## TaCd3 (Cu3Au type): adjusting the biaxial strain in the (001) plane to set the in-plane stress

The task is to find the biaxial strain in the (001) plane that gives TaCd3 (Cu3Au type) an in-plane stress of -1.73 GPa within 0.20 GPa. Each run is an r2SCAN calculation in VASP. Only -1, -0.5, +0.5 and +1 % are available as settings for the runs.

Starting at -0.5 %, the result is -0.82 GPa.

So far the value is too high. The next setting follows from the fact that more stretching needs more tensile stress, which points to -1 %. Its result is -1.73 GPa. The value is acceptably close to -1.73 GPa, so no further runs are needed.